Screening crystals of space group P4/nmm by density of states near the Fermi level

Which of 14 crystals of space group P4/nmm had a density of states near the Fermi level of 0.671 states/eV per atom, within 0.020 states/eV per atom? We calculated one candidate after another with LAK in VASP.

The mean atomic mass was already known for each candidate and is listed below.

\begin{tabular}{lr}
\hline
candidate & mean atomic mass (u) \\
\hline
TaPtGe & 149.55 \\
TaMo & 138.45 \\
ZrAu & 144.10 \\
TiAu & 122.42 \\
ZrCd & 101.82 \\
NiRhAs & 78.84 \\
TaW & 182.39 \\
VAu & 123.96 \\
TiCd & 80.14 \\
CuW & 123.69 \\
BaMgSi & 63.24 \\
BaMgGe & 78.09 \\
TaRe & 183.58 \\
HfCd & 145.45 \\
\hline
\end{tabular}

For crystals of space group P4/nmm, a higher mean atomic mass had mostly come with a higher density of states near the Fermi level in earlier results, so the search followed that trend.

For the first candidate, TiCd, the density of states near the Fermi level came out as 0.558 states/eV per atom. The value fell short of the target, so we moved to a higher mean atomic mass and took ZrCd (101.82 u), which gave 0.572 states/eV per atom. This was too low, so the next candidate had a higher mean atomic mass: TiAu, at 122.42 u. It gave 0.480 states/eV per atom. For TiAu, the value went the wrong way, which showed that the mean atomic mass was not the only factor. We carried on. To bring the value up, we picked TaPtGe, with a higher mean atomic mass of 149.55 u, and obtained 0.642 states/eV per atom. Since the result was too low, we chose TaW, with a higher mean atomic mass of 182.39 u. It gave 0.677 states/eV per atom. That matched the target of 0.671 states/eV per atom, so the search stopped after five runs.